At which thickness of a film with (100) faces does Cs2PdI6 (I4/mmm) reach a minimum direct gap of 0.91 eV, within 0.02 eV? We answer this with PBEsol calculations in CP2K 2026.2. Structural relaxation was done separately, with r2SCAN. Only the settings 4.6, 9.2, 13.8 and 18.5 Å are available for runs.

At 13.8 Å, the first result is 0.55 eV.
Since the result falls short and a single run cannot show the direction, we probe 4.6 Å. The result is 0.92 eV.
This lies within the tolerance of the target, so the search ends after two runs.